We want the biaxial strain in the (111) plane at which Cs3Rb (Fm-3m) has an in-plane stress of 0.27 GPa, to within 0.02 GPa. To find it we run CHGNet 0.3.0 in the chgnet package at several settings. Runs are possible only at -2, -1, +1 and +2 %.

Starting point: +1 %, which gives 0.17 GPa.

Our last value was too low, and since more stretching needs more tensile stress, we know where to look next. The run at +2 % gives 0.27 GPa. This is close enough to the target of 0.27 GPa, and the search stops after two runs.